Matching a target Fermi velocity within a set of crystals that contain indium

We search 11 crystals that contain indium for a crystal with a Fermi velocity of 2.80 ×10⁵ m/s, accepting deviations up to 0.30 ×10⁵ m/s. Each candidate is calculated separately with LDA in FLEUR. The crystal structures were taken from an earlier relaxation with r2SCAN.

The candidates are listed below together with their mean atomic mass, which is known beforehand.

\begin{tabular}{lr}
\hline
candidate & mean atomic mass (u) \\
\hline
TiInP2 (P4/mmm) & 56.16 \\
InAu (P4/mmm) & 155.89 \\
InNiAuSn (P3m1) & 122.30 \\
InNiCu2 (P4/mmm) & 75.15 \\
Cr2In (I4/mmm) & 72.94 \\
GaInSb2 (C222) & 107.02 \\
InNi2Cu (I4/mmm) & 73.94 \\
InCu2Au (P4/mmm) & 109.72 \\
InAu2Pd (P3m1) & 153.79 \\
In2TeS (R-3m) & 97.32 \\
InAg2Au (P4/mmm) & 131.88 \\
\hline
\end{tabular}

Earlier results for crystals that contain indium show that those with a higher mean atomic mass mostly also have a higher Fermi velocity, and this guides the choice of the next candidate. We begin with InAu, and the calculation gives 12.90 ×10⁵ m/s. The result is above the target, so we continue with Cr2In, a candidate with a lower mean atomic mass (72.94 u), and obtain 2.83 ×10⁵ m/s. This crystal thus meets the target within the tolerance, which concludes the search after two runs.